Determination of the pressure that yields a target band gap in HfSnS4 (P-3m1)

The aim is to identify the pressure for which HfSnS4 (P-3m1) exhibits a band gap of 0.814 eV within 0.010 eV. The calculations employ PBE+D3(BJ) as implemented in GPAW. The set of settings at which runs were possible comprises 0, 0.5, 1 and 2 GPa and no others.

A first calculation is made at 0 GPa, giving 0.896 eV. A result that is too high at the outermost setting leaves only one direction open. The subsequent run therefore used 0.5 GPa, for which the value was 0.819 eV. The value thus meets the target of 0.814 eV within the stated tolerance, and the search ends here after two runs.